At which strain along [001] under uniaxial stress does the uniaxial stress of FeCoNi (P2/m) come to 2.754 GPa, within 0.500 GPa? We answer this with calculations using PBE in VASP. We restrict the calculations to the settings -1.6, -0.8, +0.8 and +1.6 %, since the setup admits no others.

We begin with a run at -1.6 %. It gives -5.279 GPa. So far the value is too low. We know that more stretching needs more tensile stress. The next run therefore uses -0.8 % and returns -2.583 GPa.

A straight line through the two latest runs points to about +0.78 %. The closest available setting, +0.8 %, returns 2.417 GPa. The result meets the target of 2.754 GPa within the tolerance, so the search stops here.